The volume per atom of Li2SnF6 (P-31m) depends on the strain along [11-20] under uniaxial stress. We look for the strain along [11-20] under uniaxial stress at which it equals 11.313 Å³, within 0.004 Å³. All runs use PBE in the unnamed plane-wave code. The calculations are limited to the settings -0.5, 0, +0.5 and +1 %.

We begin at 0 %. The result is 11.342 Å³.

Physics helps here: stretching a crystal usually gives it more volume. The current value is too high. So we move to -0.5 %. Its result is 11.313 Å³. This lies within the tolerance, so we are done.